# Finding the strain along [0001] under uniaxial stress at which PdSe (NiAs type) reaches a given volume per atom

At which strain along [0001] under uniaxial stress does PdSe (NiAs type) have a volume per atom of 17.797 Å³, within 0.005 Å³? The calculations below, done with PET-OMAD-S in UPET 0.3.1, answer this. The setup allows runs at -1, 0, +1 and +2 % and at no other settings.

I started at 0 %, which gives 17.765 Å³.

The value so far is too low. Since stretching a crystal usually gives it more volume, the next run was +2 %, which gave 17.825 Å³.

The last two runs give a linear estimate of about +1.1 %. The next run is at +1 %, the nearest setting, and gives 17.794 Å³.

This lies within the tolerance of the target, which ends the search.